I have 14 crystals of two elements to choose from, and I want one with an effective hole mass of 0.65 mₑ within 0.09 mₑ. I compute the effective hole mass for one candidate at a time, with GLLB-SC in GPAW 26.7.0. I did not relax the structures in this step. They come from an earlier relaxation with r2SCAN.

I start from earlier calculations, which give the band gap for every candidate:

```
candidate         band gap (eV)
TaN (I4_1md)                1.0
Cs2Se3 (Cmc2_1)             1.9
NaS (P6_3/mmc)              2.8
SiGe (wurtzite)             0.8
CaTe2 (Pa-3)                3.1
Ga3Os (P4_2/mnm)            1.2
HgTe (P3_221)               1.2
CdCl2 (rutile)              4.5
Ga3Ru (P4_2/mnm)            0.6
MgTe2 (Pa-3)                2.0
CaCl2 (rutile)              9.6
NaCl (rock salt)            9.5
K3Sb (Fm-3m)                2.8
RbI (CsCl type)             6.5
```

For crystals of two elements, the effective hole mass is mostly larger where the band gap is larger, according to earlier results. This guided my choice.

The first candidate is Ga3Os, with an effective hole mass of 0.37 mₑ.

The value is below the target. I therefore chose MgTe2, with its larger band gap of 2.0 eV, and got 0.62 mₑ.

With 0.62 mₑ for MgTe2, the target of 0.65 mₑ is met. In all I made two runs.